Using PBEsol in the unnamed plane-wave code, we search for the share of N replaced by C at which the lattice parameter a of TaNbN2 (P-6m2) equals 3.088 Å to within 0.007 Å. Here the choice is limited: a run can be performed at 0, 25, 50, 75 and 100 %, and at no other setting.

We begin at 50 %, where the calculation yields 3.010 Å. This is too low, and a single run does not tell us which way to move, so we make a second run at 75 %. It gives 3.050 Å.

If we draw a straight line through the last two results, it meets the target at roughly 99 %. We therefore run at 100 %, the closest setting available, and obtain 3.088 Å. The result therefore lies close enough to the target of 3.088 Å, and we stop after three runs.

It is helpful to see the whole sequence at once, so the table below gives each run described above in the order in which it was carried out.

| share replaced (%) | a (Å) |
|---|---|
| 50 | 3.010 |
| 75 | 3.050 |
| 100 | 3.088 |